**Search for a chosen maximum gap near the Fermi level among gold-doped crystals**

The search looks among 10 gold-doped crystals for one with a maximum gap near the Fermi level of 0.76 eV, within 0.04 eV. Each candidate is calculated in turn with r2SCAN in VASP 6.6.1.

For each candidate, the change in volume per atom was calculated earlier. These values appear below.

```
candidate,crystal structure,defect,change in volume (%)
Cd2TeSe,R3m,"Au-doped, cell of 28 atoms",-1.08
Ge3N4,Fd-3m,"Au-doped, cell of 28 atoms",2.46
SiS2,I-42d,"Au-doped, cell of 24 atoms",2.51
Rb2PtCl4,P4/mmm,"Au-doped, cell of 28 atoms",0.76
TiPtSi,half-Heusler,"Au-doped, cell of 24 atoms",0.75
WO3,P4/nmm,"Au-doped, cell of 32 atoms",-0.66
PbS,rock salt,"Au-doped, cell of 32 atoms",-0.10
AlCuO2,R-3m,"Au-doped, cell of 28 atoms",5.37
CaMg3H8,Immm,"Au-doped, cell of 24 atoms",2.24
Pb2TeSe,Pm,"Au-doped, cell of 24 atoms",-2.02
```

Among gold-doped crystals, a larger change in volume per atom mostly goes with a larger maximum gap near the Fermi level, according to earlier results. The search made use of this.

The first candidate is Au-doped Rb2PtCl4. Its maximum gap near the Fermi level is 0.91 eV. The value is too high. The search moves to a smaller change in volume per atom. Au-doped PbS, with -0.10 %, gives 0.72 eV. This crystal is therefore the one sought.